Finding the biaxial strain in the (11-20) plane that gives AgPd (P3m1) its target volume per atom

We want the biaxial strain in the (11-20) plane at which the volume per atom of AgPd (P3m1) comes to 16.26 Å³, give or take 0.04 Å³. Calculations with PET-OMat-S in UPET should tell us. For this study, runs are limited to -2.4, -1.2, 0, +1.2 and +2.4 %, with nothing in between.

The first run, at 0 %, gives 16.43 Å³. So far the result is too high. We know that stretching a crystal usually gives it more volume, so that points to -2.4 % as the next setting. It gives 16.15 Å³. A straight line through the last two runs reaches the target at about -1.5 %. The nearest available setting is -1.2 %, which gives 16.26 Å³. Good enough: it is inside the tolerance band around 16.26 Å³, so no further runs are needed.